Sought is the one among 13 crystals with the zinc-blende structure whose lattice parameter a equals 5.83 Å within 0.08 Å. Each candidate is calculated in turn with PBEsol+D3 using SIESTA.

Below, each candidate appears with its known mean atomic mass.

| candidate | mean atomic mass (u) |
|---|---|
| BP | 21 |
| SiC | 20 |
| InSb | 118 |
| AlSb | 74 |
| CdTe | 120 |
| GaSb | 96 |
| ZnO | 41 |
| GaN | 42 |
| InP | 73 |
| CdS | 72 |
| GaAs | 72 |
| AlP | 29 |
| CdO | 64 |

In earlier results for crystals with the zinc-blende structure, those with a higher mean atomic mass were mostly the ones with a larger lattice parameter a. This is used to pick the next candidate.

Starting with AlSb, the calculation gives 6.16 Å.

Too high. Moving to a lower mean atomic mass, the next choice is CdO (64 u), which yields 5.06 Å.

With the value below the target, InP is tried next for its higher mean atomic mass of 73 u. The result is 5.88 Å.

Since the result falls within the tolerance of the target, this crystal is the answer and the search ends.